# Finding a match for a given minimum direct gap in crystals of space group Pmmn

There are 10 crystals of space group Pmmn. We need one with a minimum direct gap of 0.8 eV within 0.1 eV. Each candidate is run separately with PBE in GPAW.

Earlier runs already give the volume per atom for all candidates. See the table.

| candidate | volume per atom (Å³) |
|---|---|
| ZrHfO4 | 11.4 |
| MgZnO2 | 9.9 |
| Pb2SeS | 28.5 |
| GePbTeS | 27.1 |
| CsNa2BO3 | 15.0 |
| ZrHfSe4 | 24.1 |
| ZrHfS4 | 20.7 |
| CaTi2O5 | 13.4 |
| Na2BrF | 20.3 |
| V2S5 | 28.4 |

For crystals of space group Pmmn, earlier results show a trend: those with a larger volume per atom mostly have a smaller minimum direct gap. The search uses this. ZrHfSe4 is calculated first and gives 0.3 eV. Too low, so we look for a smaller volume per atom. ZrHfS4 has 20.7 Å³. It gives 0.8 eV. This is the crystal in question, and the search is done.